We want to find the share of As replaced by P at which the bulk modulus of NbAs2 (C2/m) reaches 152.73 GPa, within 1.00 GPa. We answer this with calculations using PBEsol in VASP. Only the following settings are possible for the runs: 0, 25, 50, 75 and 100 %.

We begin with a run at 75 %. It gives 158.38 GPa. The value is too high. With only one run, we do not know which direction helps. We try 25 % next and get 146.78 GPa. From the last two runs, a straight line puts the target near 51 %. We use 50 %, which is nearest. This gives 152.09 GPa. This is within the tolerance, and the search is finished.

Here are all the runs, from first to last.

```
share replaced (%)  bulk modulus (GPa)
75                              158.38
25                              146.78
50                              152.09
```